Worked exercise: searching crystals that contain sulfur for a given density

There are 11 candidates, all of them crystals that contain sulfur. We want one with a density of 4.856 g/cm³, accurate to 0.100 g/cm³. The calculations use PBEsol, run in ABINIT.

The table below gives the known mean atomic mass of every candidate.

| candidate | mean atomic mass (u) |
|---|---|
| MgZn2S3 (R3m) | 41.87 |
| CdS (wurtzite) | 72.23 |
| Cd5HgSe4S2 (P3m1) | 95.22 |
| BeS (zinc blende) | 20.54 |
| MgSO4 (Cmcm) | 20.06 |
| PtS (P4_2/mmc) | 113.57 |
| Ag2S (Pn-3m) | 82.60 |
| BeS (wurtzite) | 20.54 |
| Zn3HgSe2S2 (P3m1) | 77.35 |
| SO3 (R-3c) | 20.01 |
| Be3Te2S (Cc) | 52.38 |

For crystals that contain sulfur, earlier results link the mean atomic mass to the density. A higher mean atomic mass mostly comes with a higher density. The search follows this trend.

A first calculation for BeS (zinc blende) yields a density of 2.409 g/cm³. The result falls short of the target. The next candidate should have a higher mean atomic mass. We take Be3Te2S, whose mean atomic mass is 52.38 u, and obtain 4.546 g/cm³. The last result lies below the target. We pick CdS, since its mean atomic mass of 72.23 u is higher. Its result is 4.848 g/cm³. The value matches the target within the tolerance. This crystal is the one sought, found after three runs.